This search looks for the biaxial strain in the (001) plane that brings the volume per atom of NbAlPb2O6 (Pmm2) to 11.693 Å³ within 0.020 Å³. All runs use LDA in VASP. Runs are possible at -1.5, -0.75, 0, +0.75 and +1.5 % only, so the answer has to be one of these settings.

A first run is made at +0.75 % and gives 11.978 Å³.

With the value too high, the choice of the next setting follows from the fact that stretching a crystal usually gives it more volume. It is 0 %, with a result of 11.879 Å³.

From a linear estimate through the last two runs, the target lies near -1.41 %, so the next run is at -1.5 %, the closest setting available. It gives 11.701 Å³.

With this value inside the tolerance, the search stops after three runs.